Using PET-OMAD-S in UPET, we search for the strain along [010] under uniaxial stress that brings the volume per atom of In3Cu7 (C2) to 14.291 Å³, accepting any result within 0.008 Å³. We can run the calculation at -2, -1, 0, +1 and +2 %, but not at settings between these values.

A first run at -2 % yields 14.173 Å³. Our current value was too low. Physics helps here: stretching a crystal usually gives it more volume. That fixes the side of the next setting, 0 %, and the run there gave 14.255 Å³. A linear estimate from the two most recent runs gives about +0.9 %. The nearest available setting is +1 %, which yields 14.290 Å³. The value is within the tolerance, and we stopped the search at this point, after three runs in total.